The aim is to find, among 13 films that contain iodine, one with an electron affinity of 1.73 eV (tolerance 0.20 eV). Candidates are calculated one by one using PBEsol in Quantum ESPRESSO.

Previous calculations supply the mean nearest-neighbour distance of each candidate, shown in the table that follows.

| candidate | crystal structure | film | mean nearest-neighbour distance (Å) |
|---|---|---|---|
| RbI(001) | – | 8 Å, Rb at the surface | 3.56 |
| Cu5I2Cl3(110) | – | 9 Å, I at the surface | 2.31 |
| CaICl(111) | – | 8 Å, I at the surface | 2.96 |
| Mg2AsI(11-20) | P3m1 | 4.1 Å | 2.72 |
| CaHgI2F2(11-20) | R-3m | 5.9 Å | 2.40 |
| KNa2I3(001) | – | 10 Å, Na at the surface | 3.28 |
| Ca2IN(11-20) | R-3m | 7.5 Å | 2.50 |
| BaSrI2F2(11-20) | R-3m | 8.5 Å | 2.82 |
| KMgNiIO6(11-20) | P312 | 5.2 Å | 1.95 |
| NaIO4(001) | I4_1/a | 5.9 Å | 1.90 |
| Rb2ICl(110) | P4/mmm | 11.7 Å | 3.42 |
| AgIO4(100) | I-42m | 5.2 Å | 1.89 |
| NaI(110) | rock salt | 11.3 Å | 3.13 |

Earlier work on films that contain iodine suggests that their mean nearest-neighbour distances and electron affinities mostly move in opposite directions, a larger mean nearest-neighbour distance going with a smaller electron affinity. That guided the selection here.

The first candidate is Mg2AsI(11-20), with an electron affinity of 3.77 eV. The value is above the target, so Rb2ICl(110) is chosen for its larger mean nearest-neighbour distance of 3.42 Å. Its result is 1.61 eV. The result lies within the tolerance, which makes this the crystal being looked for.